The aim is to find the pressure at which NbP (I4_1md) has a volume per atom of 15.32 Å³, to within 0.04 Å³. I use PBEsol in VASP 6.6.1. Runs are available at 0, 3, 6 and 12 GPa and at no other settings.

Run one, at 0 GPa: 15.54 Å³. So far the result is too high. Because pressure lowers the volume per atom, the next run used 6 GPa. It gives 15.10 Å³. A straight line through the last two runs reaches the target at about 3.0 GPa. The nearest available setting is 3 GPa, which gives 15.31 Å³. The value is close enough to 15.32 Å³, so I end the search after three runs.

Below are the runs described above, listed from first to last.

```
pressure (GPa)  volume per atom (Å³)
0                              15.54
6                              15.10
3                              15.31
```